## Selecting from molybdenum-doped crystals that contain nitrogen by change in volume per atom

We search 10 molybdenum-doped crystals that contain nitrogen for one with a change in volume per atom of -0.46 % to within 0.10 %. Candidates are calculated one after another using PBEsol in the unnamed plane-wave code.

As a starting point, the table below gives the distance to the site's neighbours of each candidate, taken from earlier calculations.

```
candidate   crystal structure                      defect  mean distance to neighbours (Å)
GaN                  wurtzite  Mo-doped, cell of 36 atoms                             2.01
Ti3NbCN3                  R3m  Mo-doped, cell of 32 atoms                             2.16
TaN                   WC type  Mo-doped, cell of 36 atoms                             2.21
ZrHf2CN2               I4/mmm  Mo-doped, cell of 30 atoms                             2.26
Ta2NbN3                    P3  Mo-doped, cell of 36 atoms                             2.01
ZrN                 rock salt  Mo-doped, cell of 32 atoms                             2.28
HfWN2                   P-6m2  Mo-doped, cell of 36 atoms                             2.16
ZrHf2Ti2N5               C2/m  Mo-doped, cell of 30 atoms                             2.25
Si2N2O                 Cmc2_1  Mo-doped, cell of 60 atoms                             1.93
Nb2W2CN3                   Pm  Mo-doped, cell of 24 atoms                             2.20
```

In molybdenum-doped crystals that contain nitrogen, as earlier results show, those with a larger distance to the site's neighbours mostly have a smaller change in volume per atom. The search is directed accordingly. A first calculation for Mo-doped Ti3NbCN3 yields 0.36 %. The result lies above the target. Moving to a larger distance to the site's neighbours, we calculate Mo-doped ZrHf2CN2 (distance to the site's neighbours 2.26 Å) and find -1.43 %. A straight line through the last two results puts the target at a distance to the site's neighbours of about 2.21 Å. Of the crystals left, Mo-doped TaN comes nearest, with 2.21 Å, and gives -0.43 %. This crystal matches the target of -0.46 % within the tolerance and is the one that was looked for.